Density among crystals of space group C2

We looked for a crystal among 11 crystals of space group C2 whose density is 5.48 g/cm³, with a tolerance of 0.07 g/cm³. Each candidate was calculated in turn with WC in GPAW 26.7.0. To guide the search, the table shows the known mean atomic mass of each candidate.

```
candidate	mean atomic mass (u)
Cd2Ge2AsP3	67.24
GaPSe2S2	53.79
CaAlInTe2S2	71.60
AlPSe2S2	46.67
ScPSe2S2	49.67
Si2GeO6	24.98
ZnAlInTe2S2	75.21
Li2Ga2SeS3	41.06
ZrSi2O6	27.04
Li2Ga2Se3S	52.79
AlInHgTe2S2	94.53
```

For crystals of space group C2, a higher mean atomic mass usually goes along with a higher density, based on earlier results. This helped us choose the next candidate.

The first candidate is Si2GeO6, and its density comes out as 3.16 g/cm³. This is lower than we want, so we went to ZnAlInTe2S2, whose mean atomic mass of 75.21 u is higher. We get 4.68 g/cm³. That falls short of the target. Moving to a higher mean atomic mass, we tried AlInHgTe2S2 at 94.53 u, which gives 5.51 g/cm³. This crystal fits the target of 5.48 g/cm³, and the search ends after three runs.